Using PBE+D4 in CP2K, I searched for the strain along [100] under uniaxial stress at which Al2Ga2As3P (Cm) has a uniaxial stress of -2.65 GPa, with a tolerance of 0.30 GPa. Only a fixed set of settings was available for the calculations, namely -2, -1, +1 and +2 %, so the answer has to be one of these.

At +1 %, the first calculation gives 1.24 GPa. It is known that more stretching needs more tensile stress. As the result up to this point was too high, this pointed towards -1 %, which gave -1.42 GPa.

A linear estimate based on the last two runs gives about -1.9 %. The nearest available setting is -2 %, and there the result is -2.82 GPa. This is within the tolerance, so the search ended here.

All the calculations mentioned so far are collected in the table below, in chronological order.

```
strain (%)  uniaxial stress (GPa)
1                            1.24
-1                          -1.42
-2                          -2.82
```